Here the mean nearest-neighbour distance of GaInS2 (P-3m1) should come out at 2.448 Å, within 0.001 Å. The unknown is the biaxial strain in the (0001) plane. We search for it with PBE+D3(BJ) runs in Quantum ESPRESSO. The available settings are -1.5, -0.75, 0, +0.75 and +1.5 %. No others can be run.

At 0 %, the starting point, the value is 2.441 Å. So far the value is too low. Since stretching a crystal usually moves its atoms apart, the search moves to +0.75 %. The result is 2.448 Å. That is close enough to 2.448 Å. The search stops after two runs.